Runs with PBE in GPAW determine at which biaxial strain in its plane the work function of ZrSnTe4 (single layer) comes to 5.194 eV, within 0.010 eV. The available settings are limited to -0.8, 0, +0.8 and +1.6 %.

At 0 % the result is 5.114 eV. Too low. With one run the direction is unknown, so a second run is made at +0.8 %: 5.170 eV.

Right direction, too short a step. The next run, at +1.6 %, gives 5.227 eV. No available setting gives 5.194 eV within the tolerance. It falls between the results for +0.8 % and +1.6 %, and the closer of these is +0.8 %, with 5.170 eV. Linear interpolation suggests about +1.14 %.